A worked search through crystals that contain tin for a given minimum direct gap

The task is to find which of 12 crystals that contain tin has a minimum direct gap of 3.103 eV, within 0.100 eV. For this, the minimum direct gap of one candidate after another is calculated with PBE, using VASP.

Before the search is started, the mean atomic mass is known for every candidate, as shown below.

| candidate | structure | mean atomic mass (u) |
|---|---|---|
| MgZnSnO4 | Pmma | 38.9 |
| Si2SnO6 | C2/c | 30.1 |
| Hf4Si2GeSnO16 | P-4m2 | 50.7 |
| HfSnO4 | C2/m | 60.2 |
| Zn5SnSe3S3 | P3m1 | 64.9 |
| Ca2HfSnO6 | P4/mmm | 47.3 |
| MgGeSn2N4 | C2 | 48.8 |
| NaSnIBr2 | P4/mmm | 85.7 |
| Sn2Pb4P2O13 | Imm2 | 63.6 |
| ZrSnSe2S2 | C2 | 72.0 |
| SnPb6Te6Se | R3m | 157.6 |
| ZnSnN2 | R-3m | 53.0 |

For crystals that contain tin, the mean atomic mass and the minimum direct gap have mostly moved in opposite directions in earlier results: a higher mean atomic mass went with a smaller minimum direct gap. The next candidate is chosen on this basis.

1. A value of 1.030 eV is obtained for ZrSnSe2S2, the first candidate.
2. The value is too low. The next candidate is therefore Si2SnO6, whose mean atomic mass of 30.1 u is lower, and 3.073 eV is found for it.

The crystal that was sought has thus been found.